Effective hole mass as a selection criterion for crystals that contain strontium

The aim is to identify which of 11 crystals that contain strontium has an effective hole mass of 0.27 mₑ, within 0.05 mₑ. The effective hole mass is calculated for one candidate at a time, using r2SCAN in VASP. The minimum direct gap of each candidate is known from earlier calculations and is listed below.

```
candidate   structure  minimum direct gap (eV)
SrCaHf2O6        Cmmm                    4.340
SrTa2Bi2O9     I4/mmm                    3.154
SrSbH             R3m                    1.779
SrSnO3         P6_3mc                    3.010
SrSc2HfO6      P4/mmm                    2.042
SrAg2Se2        P-3m1                    0.973
SrLi2Ta2O7     I4/mmm                    3.108
SrHfS3           P3m1                    1.784
SrMgS2         P4/mmm                    2.249
BaSr2Zr3O9     P4/mmm                    4.108
BaSrCdP2       Cmc2_1                    1.261
```

Earlier results for crystals that contain strontium show that those with a larger minimum direct gap mostly have a larger effective hole mass. This relation is used to guide the choice of candidates.

For SrSnO3, the first crystal considered, the calculation gives 2.01 mₑ. Since the result exceeds the target, the next candidate should have a smaller minimum direct gap. SrAg2Se2, at 0.973 eV, is selected and yields 0.30 mₑ. SrAg2Se2 meets the target with 0.30 mₑ, after two runs.